Using PBEsol in VASP, we search for the biaxial strain in the (001) plane that gives Ba2NbFeO6 (P4/mmm) an in-plane stress of -5.1 GPa, within 0.9 GPa. The settings available for the runs were -3, -1.5, +1.5 and +3 %, and no others.

We start at +1.5 %, which gives 4.0 GPa. The value so far is too high. Since more stretching needs more tensile stress, the next setting should lie on the side that corrects this, so we try -1.5 %, which gives -4.8 GPa. With this result inside the tolerance, we can stop the search.